Target: volume per atom of Si5C7 (Cm) equal to 10.59 Å³, within 0.02 Å³. The biaxial strain in the (010) plane needed is found from r2SCAN calculations in the unnamed plane-wave code. Calculations can be carried out at -1, -0.5, 0, +0.5 and +1 % and at no other settings.

The search begins at 0 %, which gives 10.50 Å³. Result so far: too low. It is known that stretching a crystal usually gives it more volume. Accordingly, +1 % was run next and gave 10.70 Å³. The linear estimate is about +0.45 %. Nearest setting: +0.5 %. Result: 10.60 Å³. The value is within the tolerance, and the search was stopped here, after three runs.